One at a time, 10 crystals of space group P-4m2 that contain nitrogen are calculated with AM05 in VASP until one gives a band gap of 2.957 eV within 0.100 eV.

The table below lists the volume per atom of each candidate, known from earlier calculations.

| candidate | volume per atom (Å³) |
|---|---|
| CsYCdN2 | 24.273 |
| RbYCdN2 | 23.177 |
| In3BP2N2 | 16.581 |
| ScAlN2 | 12.315 |
| KYCdN2 | 22.164 |
| GaAlN2 | 10.904 |
| Ga3BP2N2 | 13.322 |
| AlBN2 | 8.052 |
| Al3BP2N2 | 12.837 |
| InAlN2 | 12.773 |

Within crystals of space group P-4m2 that contain nitrogen, previous results link a larger volume per atom mostly to a smaller band gap. The next candidate is chosen with this in mind.

1. The first candidate, ScAlN2, gives a band gap of 2.083 eV.
2. Next is AlBN2, whose volume per atom of 8.052 Å³ is smaller. Its result is 2.934 eV.

This identifies the crystal sought, which concludes the search.